## Selecting from crystals of two elements for a required maximum zone-centre phonon frequency without LO shift

The question here is which of 8 crystals of two elements has a maximum zone-centre phonon frequency without LO shift of 181.40 cm⁻¹, within 10.00 cm⁻¹. We calculate the maximum zone-centre phonon frequency without LO shift for one candidate at a time, using RPBE in VASP 6.6.1.

The table below gives the mean nearest-neighbour distance for each candidate, taken from earlier calculations.

```
candidate,mean nearest-neighbour distance (Å)
PtGe (zinc blende),2.46
TaP (rock salt),2.54
TaC (rock salt),2.25
RuSb2 (Pnnm),2.66
Hf2Cd (I4/mmm),3.09
ZnAu (CsCl type),2.79
HfN (rock salt),2.28
RuP2 (Pnnm),2.29
```

In crystals of two elements, as earlier results show, the maximum zone-centre phonon frequency without LO shift mostly decreases as the mean nearest-neighbour distance becomes larger. This served as our guide in the search.

First we calculate ZnAu and obtain 120.69 cm⁻¹. The result is below the target. We therefore pick TaP, whose mean nearest-neighbour distance is smaller at 2.54 Å, and obtain 250.48 cm⁻¹. A linear estimate from the last two results gives a mean nearest-neighbour distance of about 2.67 Å. The closest remaining candidate is RuSb2, at 2.66 Å. It gives 227.08 cm⁻¹. It is worth recording how this search ended. The runs completed so far, read alongside the search rule, indicate that the crystal we are looking for should have a mean nearest-neighbour distance between 2.66 Å and 2.79 Å. None of the remaining candidates lies in that window, so the search closes without a result. Of the crystals computed, RuSb2 came closest, with 227.08 cm⁻¹.